**Finding the biaxial strain in the (11-20) plane that gives Nb5VN6 (P-6m2) a chosen in-plane stress**

The aim here is to find the biaxial strain in the (11-20) plane at which the in-plane stress of Nb5VN6 (P-6m2) reaches 11.38 GPa, to within 1.00 GPa. This was done with calculations using PBE in VASP. Because the available runs cover just -2, -1, +1 and +2 %, the question can only be answered to the resolution of these settings.

A first run was made at −1 %, and the result is −6.67 GPa. It is known that more stretching needs more tensile stress. As the result up to this point was too low, this pointed towards +1 %, which gave 6.16 GPa. A linear estimate based on the last two runs gives about +1.8 %. The nearest available setting is +2 %, and there the result is 11.96 GPa. This is close enough to 11.38 GPa to meet the tolerance, and so the search ended.